The question here is which of 10 single layers that contain chlorine has a work function of 6.589 eV, within 0.090 eV, where the work function is calculated with r2SCAN in VASP 6.6.1 one candidate at a time. We start from the mean nearest-neighbour distance of each candidate, which earlier calculations provide, as shown in the following table.

| candidate | mean nearest-neighbour distance (Å) |
|---|---|
| Y6I5Cl | 2.998 |
| Y3I2Cl | 2.875 |
| ZrCl | 2.639 |
| TiClO | 2.146 |
| VCl3 | 2.380 |
| Y3ICl2 | 2.819 |
| TiCl2 | 2.474 |
| CuCl2 | 2.279 |
| YCl | 2.772 |
| FeCl2 | 2.458 |

The choice is guided by a pattern seen in earlier results for single layers that contain chlorine: a larger mean nearest-neighbour distance mostly comes with a smaller work function. The search begins with Y6I5Cl, at 4.376 eV. Below target. A candidate with a smaller mean nearest-neighbour distance is taken: CuCl2, mean nearest-neighbour distance = 2.279 Å, giving 6.625 eV. This is the crystal we were looking for, so the search ends here, after two runs.